I want the strain along [1-100] under uniaxial stress that brings the minimum direct gap of AlBPN (P3m1) to 1.220 eV, within 0.006 eV, and I find it through PBEsol calculations in ABINIT 10.8.3. The workflow only runs at a fixed set of settings, so I can choose among -1.5, -1, -0.5 and 0 % and no other values.

The first run, at −1.5 %, gives 1.171 eV. Because the first run, at the end of the range, gave a value that was too low, I could only move in one direction. I chose −0.5 % and obtained 1.230 eV.

The target is between what −1.5 % and −0.5 % gave, so I go to −1 % in between and get 1.202 eV. Between the neighbouring settings −1 % and −0.5 % the result passes 1.220 eV, but it lands within the tolerance at neither. The nearest result is 1.230 eV, at −0.5 %. A straight-line estimate places the target at about −0.68 %.

Below is the full list of runs described above, from first to last.

| strain (%) | minimum direct gap (eV) |
|---|---|
| −1.5 | 1.171 |
| −0.5 | 1.230 |
| −1 | 1.202 |